# Adjusting pressure to reach a given density in SrO (rock salt)

The pressure that brings the density of SrO (rock salt) to 5.691 g/cm³ ± 0.030 g/cm³ is sought, using PET-OMAD-S in UPET 0.3.1. Only the following settings are available for runs: 0, 3, 6 and 12 GPa.

The search begins at 0 GPa, with a result of 5.115 g/cm³. The value is too low. Since pressure raises the density, the next run uses 3 GPa, which gives 5.284 g/cm³.

The last two runs, joined by a straight line, meet the target at roughly 10.2 GPa. The next run is at 12 GPa: 5.688 g/cm³. At 12 GPa, with 5.688 g/cm³, the target of 5.691 g/cm³ is met. The search took three runs.